In this search, the setting that changes is the biaxial strain in the (10-10) plane, and the goal is a density of 11.751 g/cm³ for HfMoN2 (P-6m2), within 0.010 g/cm³. All runs use PBEsol in Quantum ESPRESSO 7.5. The calculations can only be carried out at a fixed set of settings, namely -2.25, -1.5, -0.75 and 0 %.

A first calculation at 0 % yields 11.637 g/cm³. With the current result too low, physics offers a clear hint: stretching a crystal usually lowers its density. Following that hint, the search moves to -1.5 %, which gives 11.790 g/cm³. The target lies between the results at -1.5 % and 0 %, so the next run is at -0.75 %, between the two. It gives 11.717 g/cm³. The target of 11.751 g/cm³ lies between the results for -1.5 % and -0.75 %, two neighbouring settings, but neither of them comes within the tolerance. The closer of the two is -0.75 %, with 11.717 g/cm³. A straight line drawn between the two results would reach the target at about -1.10 %.